Searching among crystals of three elements for a chosen density

Which of 14 crystals of three elements has a density of 8.58 g/cm³, to within 0.30 g/cm³? To find out, the density is calculated for one candidate at a time with PBEsol in VASP.

What we do know beforehand is the mean atomic mass of every candidate, as follows.

```
candidate  structure  mean atomic mass (u)
Ni2PtSi6      I4/mmm                    53
BaSrO4        Pmn2_1                    48
NaGaSi        P4/nmm                    40
Ni2BrN          P3m1                    53
LiTlNi2     P6_3/mmc                    82
Si4GeSn3          Pm                    68
Zn4CdO5         Imm2                    45
GdZnTl      P6_3/mmc                   142
SrTiO3          P4mm                    37
CaZn3Cu2      P6/mmm                    61
In4Ag3Sb          Pm                   113
CeGa2Ag2      I4/mmm                    99
Hg3SbP          Pmm2                   151
InPt5Si       P4/mmm                   160
```

Earlier results for crystals of three elements show that those with a higher mean atomic mass mostly have a higher density as well, which helps to guide the choice.

For Ni2BrN, the first crystal calculated, the density is 6.37 g/cm³. The last result is too low. Going to a higher mean atomic mass means Si4GeSn3, with 68 u, and its result is 4.41 g/cm³. Si4GeSn3 goes the wrong way, which shows that the mean atomic mass alone does not decide the outcome. The search continues. To bring the value up, the next choice has a higher mean atomic mass: CeGa2Ag2, at 99 u, giving 8.40 g/cm³. This is the crystal being sought, so the search ends here.